Calculations with GFN1-xTB in tblite show at which biaxial strain in the (0001) plane the density of AlGa2As3 (P3m1) comes to 4.79 g/cm³, within 0.01 g/cm³. We can compute results at -2.25, -1.5, -0.75 and 0 %, and at no other setting.

A first run at 0 % gives 4.67 g/cm³. The current result is too low. Because stretching a crystal usually lowers its density, the search turned to -1.5 %, which gave 4.76 g/cm³. Drawing a straight line through the last two results gives about -2.00 %. The run at -2.25 %, the nearest setting, yields 4.81 g/cm³. No setting meets the target of 4.79 g/cm³. It falls between the results for -2.25 % and -1.5 %, which are neighbours. Both miss the tolerance. -2.25 % comes closest, at 4.81 g/cm³. Linear interpolation places the target near -1.95 %.